Screening crystals that contain oxygen by band gap

Which of 8 crystals that contain oxygen has a band gap of 4.8 eV, within 0.1 eV? To find out, I calculated the band gap with HSE06 in PySCF for one candidate after another. Before these calculations, the crystal structures were relaxed with LDA.

The table below gives the known mean atomic mass of every candidate.

```
candidate                  mean atomic mass (u)
TiO2 (Fd-3m)                              26.62
SnO2 (Fd-3m)                              50.24
BaZrO3 (cubic perovskite)                 55.31
Cu2O (Pn-3m)                              47.70
BaSnO3 (cubic perovskite)                 60.81
GeO2 (Fd-3m)                              34.88
CO2 (Fd-3m)                               14.67
BaTiO3 (cubic perovskite)                 46.64
```

For crystals that contain oxygen, the earlier data suggest a pattern: the mean atomic mass and the band gap mostly move in opposite directions. So when I needed a smaller band gap, I looked at candidates with a higher mean atomic mass. For the first candidate, BaSnO3, I obtained 2.4 eV. The value lies below the target, so I went on to GeO2, whose mean atomic mass is lower (34.88 u). It gave 4.8 eV. Since this result is within the tolerance, I stopped here. This is the crystal the search was for.